At what share of Si replaced by C does the Young's modulus of Si (P6_3/mmc) reach 423.62 GPa, within 50.00 GPa? Calculations with Tersoff in LAMMPS are used to answer this. Calculations are available only at 0, 25, 50, 75 and 100 %.

The search begins at 100 %, with a result of 1202.82 GPa. Settings on only one side remain after the first run, at an extreme setting, returned a value that is too high. Running 50 % next gives 431.67 GPa. The target is reached at 50 %, where the value is 431.67 GPa. In total, two runs were made.